**Setting the strain normal to the plane of ZrHf2NbO8 (Pmm2) by variation of biaxial strain in the (010) plane**

This entry records a search for the biaxial strain in the (010) plane at which ZrHf2NbO8 (Pmm2) has a strain normal to the plane of -1.67 %, to within 0.20 %. All runs use LDA in VASP. Calculations could be carried out only at the following settings: -2.4, -1.2, +1.2 and +2.4 %.

The series began at +1.2 %, with a result of -0.90 %. Given that a crystal that is stretched in a plane usually gets thinner across it, a value that is too high indicates on which side the next setting should lie. Accordingly, +2.4 % was chosen and gave -1.76 %. The result agrees with the target of -1.67 % within the tolerance, so no further runs are needed. The search took two runs.